## A target bulk modulus among crystals of space group Pmmm that contain silicon

We seek a crystal with a bulk modulus of 136.4 GPa, within 0.6 GPa, among 8 crystals of space group Pmmm that contain silicon. Each candidate is calculated in turn with PET-OMat-S, using UPET. The starting point is the mean nearest-neighbour distance of each candidate, taken from earlier calculations. The table lists them.

| candidate | mean nearest-neighbour distance (Å) |
|---|---|
| Co3RuSi8 | 2.3475 |
| Ti3VSi4 | 2.5774 |
| Hf2TiNbSi4 | 2.6275 |
| ZrNbSi2 | 2.6729 |
| TiVSi2 | 2.5516 |
| Ti3NbSi4 | 2.5991 |
| CsLaSi4 | 2.7334 |
| Ti3TaSi4 | 2.5978 |

In crystals of space group Pmmm that contain silicon, the bulk modulus and the mean nearest-neighbour distance have mostly varied in opposite directions in earlier results. The search relies on this tendency when choosing candidates. The search starts with CsLaSi4, which gives 34.5 GPa. This result is too low. A crystal with a smaller mean nearest-neighbour distance is taken next. This is Co3RuSi8, with a mean nearest-neighbour distance of 2.3475 Å, and it gives 165.4 GPa. Since the result is too high, a candidate with a larger mean nearest-neighbour distance is chosen. TiVSi2 has a mean nearest-neighbour distance of 2.5516 Å and gives 146.6 GPa. Drawing a straight line through the two latest results gives a mean nearest-neighbour distance of roughly 2.6623 Å. Among those left, ZrNbSi2 lies nearest, at 2.6729 Å. It yields 136.6 GPa. This crystal is therefore the one sought, and the search ends.